## Finding the biaxial strain in the (001) plane at which Mg2ZnCdS4 (I-42m) reaches a target strain normal to the plane

At what biaxial strain in the (001) plane is the strain normal to the plane of Mg2ZnCdS4 (I-42m) equal to 3.128 %, within 0.300 %? We answer with PBE runs in Quantum ESPRESSO. The search is restricted to -2.4, -1.2, +1.2 and +2.4 %, since no other settings can be run.

We begin at -1.2 % and obtain 1.653 %. So far the result is too low, and a crystal that is stretched in a plane usually gets thinner across it. This points to -2.4 %, which gives 3.075 %. This lies within the tolerance, so the search ends after two runs.